### Dependence of the mean nearest-neighbour distance of C (diamond) on shear strain between [001] and [110]

Aim: to find the shear strain between [001] and [110] at which the mean nearest-neighbour distance of C (diamond) reaches 1.528 Å, within 0.001 Å. Method: HSE06 calculations in the unnamed code. The available settings are limited to 0, +1.12, +2.25 and +3.38 %, and each run uses one of these.

At 0 % the first result is 1.535 Å. The first run used an end setting of the range and its result was too high, so only settings on one side remain. The next is +2.25 %, which gives 1.521 Å. A straight line through the last two runs reaches the target at about +1.1 %. The nearest available setting is +1.12 %, which gives 1.528 Å. With this result inside the tolerance, the search is concluded.

The runs described above are listed below in the order in which they were carried out.

| strain (%) | mean nearest-neighbour distance (Å) |
|---|---|
| 0 | 1.535 |
| 2.25 | 1.521 |
| 1.12 | 1.528 |